Which of 15 crystals of space group P3m1 has an entropy at 298 K of 20.6 J/(K·mol of atoms), within 0.7 J/(K·mol of atoms)? To find out, we calculate the entropy at 298 K with PET-OMAD-S in UPET 0.3.1 for one candidate after another.

We already have the mean nearest-neighbour distance of every candidate from earlier calculations. These values are:

```
candidate  mean nearest-neighbour distance (Å)
Al3As2P                                 2.4112
MgHgS2                                  2.4753
BaGaGeH                                 2.1412
Ga2SbP                                  2.4332
Ga3AsP2                                 2.3670
AlGaBP3                                 2.1603
GaAlP2                                  2.3591
InAlN2                                  1.9802
Al4SbAs3                                2.4861
ScAlInN3                                2.1671
CaGaSnH                                 2.1456
Al3SbP2                                 2.4113
Ga2AsP                                  2.3817
MgZnSe2                                 2.4738
Al2InAs3                                2.4827
```

We rely on a trend seen in earlier results for crystals of space group P3m1. Those with a larger mean nearest-neighbour distance mostly have a higher entropy at 298 K. For the first candidate, Al4SbAs3, the entropy at 298 K comes out as 30.0 J/(K·mol of atoms). The result lies above the target, so the search moves to a smaller mean nearest-neighbour distance. AlGaBP3, at 2.1603 Å, gives 20.4 J/(K·mol of atoms). This crystal meets the target of 20.6 J/(K·mol of atoms), and the search stops after two runs.